Setting the thickness of a film with (110) faces to reach a wanted electron affinity for MgO (rock salt)

In this exercise we ask at which thickness of a film with (110) faces the electron affinity of MgO (rock salt) reaches 2.62 eV, within 0.01 eV. We answer it with PBE calculations in VASP. Keep in mind that results can be obtained for 6, 7.5, 9 and 10.5 Å only, so those are the settings we can check.

At 6 Å, the first calculation gives 2.80 eV. We began at one end of the range and got a value above the target. The search can only continue in one direction now. Trying 7.5 Å gives 2.77 eV. The direction was right, so we continue further, to 9 Å. The result is 2.66 eV. We moved in the right direction, just not far enough. The next run, at 10.5 Å, gives 2.62 eV. We are within the tolerance now, and the search stops.

Here is the complete list of runs, in the order in which they were done.

\begin{tabular}{lr}
\hline
thickness (Å) & electron affinity (eV) \\
\hline
6 & 2.80 \\
7.5 & 2.77 \\
9 & 2.66 \\
10.5 & 2.62 \\
\hline
\end{tabular}